### Which of the crystals that contain magnesium has the wanted electronic permittivity

Which of these 10 crystals that contain magnesium reaches an electronic permittivity of 2.45 within 0.30? Running them in turn with PBE in Quantum ESPRESSO.

Minimum direct gap of the candidates, from earlier calculations:

```
candidate,minimum direct gap (eV)
Mg4HfN4 (P-43m),2.626
MgZnF4 (Cmmm),4.885
Mg4ZrN4 (P-43m),2.795
MgH2 (Pbcn),3.805
MgO (P6_3/mmc),3.283
CaMg2As2 (P-3m1),1.535
CsMgCl3 (P6_3/mmc),5.101
MgZnSeS (Pmm2),1.969
MgTe (NiAs type),1.775
MgF2 (Imma),6.469
```

For crystals that contain magnesium, a larger minimum direct gap mostly goes with a lower electronic permittivity. That is from earlier results. We use it to pick the next candidate.

Run 1 is Mg4HfN4. Its electronic permittivity comes out at 5.61. Over target, so larger minimum direct gap next. Candidate MgZnF4, minimum direct gap 4.885 eV. Result: 2.24. The crystal we looked for is found. The search ends.